Target: a change in volume per atom of −8.05 % for NaMnPO4 (Pnma), within 0.30 %. I vary the pressure and calculate with PBEsol, using the unnamed code. The available settings are 3, 6, 9 and 12 GPa, and nothing in between.

Starting point 6 GPa. Result: −5.67 %.

That is above the target. I cannot yet tell the direction, so I run 9 GPa as well. Result: −7.96 %.

That is within the tolerance, so I stop here.